Searching among crystals of space group Imm2 for a crystal with a chosen mean nearest-neighbour distance

Using UPET with PET-MAD-S 1.6+D3(BJ), the workflow calculates the mean nearest-neighbour distance of 12 crystals of space group Imm2 one by one until it finds a value of 2.137 Å, within 0.030 Å.

Each candidate's mean atomic mass is already known and serves as a guide. The values are listed below.

| candidate | mean atomic mass (u) |
|---|---|
| GaIn2AsP2 | 72.71 |
| Mg2HgTe2Se | 97.23 |
| InB3N4 | 25.41 |
| YSc2Ga2N5 | 38.83 |
| ZnCd2Te3 | 112.17 |
| W3MoO8 | 64.62 |
| As4TeSeS4 | 63.45 |
| TaNbN2 | 75.47 |
| BaSrBi | 144.64 |
| YSc2Al2N5 | 30.28 |
| In3Sb2P | 103.16 |
| Zn3SeS2 | 56.54 |

The choice is guided by earlier results for crystals of space group Imm2, where the mean nearest-neighbour distance is mostly larger when the mean atomic mass is higher.

The search starts with In3Sb2P, and the calculation gives 2.639 Å. Since the result lies above the target, a crystal with a lower mean atomic mass is taken next: As4TeSeS4, at 63.45 u, which gives 2.338 Å. Following a straight line through the previous two results, the target should lie at a mean atomic mass near 36.93 u. Of the crystals not yet calculated, YSc2Ga2N5 (38.83 u) is closest, giving 2.169 Å. The linear estimate from the last two results is a mean atomic mass of about 34.17 u. Among those left, YSc2Al2N5 lies closest (30.28 u) and gives 2.124 Å. This crystal satisfies the target within the tolerance, which ends the search after four runs.